Worked example: which pressure yields the wanted lattice parameter c for Cu (hcp)

We want the pressure at which Cu (hcp) has a lattice parameter c of 4.104 Å. A deviation of up to 0.004 Å is acceptable. The calculations use PBE in SIESTA 5.4.2. Runs are possible only at the settings 0, 3, 6 and 9 GPa.

At 0 GPa, the calculation gives 4.177 Å. Physics helps here: pressure usually shortens the lattice parameters. The current value is too high. So we move to 6 GPa. Its result is 4.130 Å. A linear estimate from the last two runs gives about 9.3 GPa. The nearest setting we can use is 9 GPa. There the value is 4.105 Å. The result agrees with the target 4.104 Å within the tolerance. We stop after three runs.